This search determines which of 15 crystals of space group Pmn2_1 reaches a mean nearest-neighbour distance of 2.568 Å within 0.030 Å. The mean nearest-neighbour distance is obtained with MACE-MPA-0 in MACE 0.3.16, for one candidate per run. The mean atomic mass of each candidate is already known and is listed below.

```
candidate  mean atomic mass (u)
Ru2SiGe                    75.7
Ru2SbP                     88.7
CoAgGe2                    78.0
Mn2AlB                     36.9
YSc3O6                     32.0
HfPtSi2                   107.4
HfVO4                      48.9
ZrPtGe2                   107.9
Co2SiGe                    54.6
TaIrSi2                   107.3
ZrRuN                      68.8
Ga6CoIr                    83.7
IrRuSi2                    87.4
Ga2SbP                     73.0
LuHO2                      52.0
```

Selection rule, valid for crystals of space group Pmn2_1: a higher mean atomic mass mostly indicates a larger mean nearest-neighbour distance, according to earlier results.

Starting with YSc3O6, the calculation yields a mean nearest-neighbour distance of 2.124 Å. Below target. Selecting a higher mean atomic mass: ZrRuN, mean atomic mass 68.8 u, result 2.123 Å. The outcome for ZrRuN does not follow the rule of thumb, so mean atomic mass cannot be the only relevant quantity. The search continues with the remaining candidates. Since the value falls short of the target, the search moves to a higher mean atomic mass. TaIrSi2, at 107.3 u, gives 2.468 Å. To raise the result, ZrPtGe2 is chosen, whose mean atomic mass is higher (107.9 u). Its value is 2.587 Å. This is the crystal that was looked for. No further candidates are examined.